For Ti3Mo3Si2C4 (P3m1) I look for the biaxial strain in the (0001) plane that brings the mean nearest-neighbour distance to 2.1873 Å within 0.0006 Å. The runs are PBEsol calculations done in SIESTA 5.4.2. For this question I am restricted to runs at -0.8, 0, +0.8 and +1.6 %.

At +0.8 % the result is 2.1954 Å.
Because stretching a crystal usually moves its atoms apart, a value that is too high tells me which side to search. I choose 0 % and obtain 2.1915 Å.
A straight line through the last two runs reaches the target at about -0.86 %. The nearest setting available is -0.8 %, which gives 2.1873 Å.
This is within the tolerance, so I stop here.